Among 9 crystals of space group R3m, we want one whose minimum direct gap is 0.561 eV, within 0.050 eV. The minimum direct gap comes from r2SCAN calculations in VASP 6.6.1, one crystal at a time. Structure relaxation was a separate step. It used another method, PBE+D3(BJ).

Below is the mean atomic mass of each candidate. These values are already known.

```
candidate  mean atomic mass (u)
SnPbP2                    96.96
BiSbTe3                  142.71
MoAsF                     63.29
WS2                       82.65
ZrSeS                     67.42
SbAsTe2Se                106.17
Zr2SeS3                   59.60
BiSbTe2Se                132.98
Mo2SeS3                   61.18
```

For crystals of space group R3m, earlier results show that a higher mean atomic mass mostly goes with a smaller minimum direct gap. We use this to pick the next candidate. The first candidate is ZrSeS. The calculation gives 1.244 eV. This is too high. So we pick a crystal with a higher mean atomic mass: SnPbP2, with 96.96 u. It gives 1.017 eV. The value is above the target. So the next crystal should have a higher mean atomic mass. SbAsTe2Se has 106.17 u, and it gives 0.317 eV. We made three runs toward the target of 0.561 eV. None of them found the wanted crystal. By the search rule and these results, its mean atomic mass should be between 96.96 u and 106.17 u. There is no untried candidate in this range. The closest was SbAsTe2Se, with 0.317 eV.